For Al3Ga5As8 (Cm), the pressure is to be found at which the lattice parameter b equals 3.965 Å to within 0.006 Å. The question is answered by calculations with r2SCAN, using VASP 6.6.1. No settings other than 0, 2, 4 and 8 GPa were considered in the calculations.

The value obtained in the first run, at 0 GPa, is 4.000 Å.
The next run used 2 GPa, which gave 3.966 Å. This setting was chosen on the side indicated by physics, since pressure usually shortens the lattice parameters and the preceding value was too high.
This value lies within the tolerance, so the search was concluded after two runs.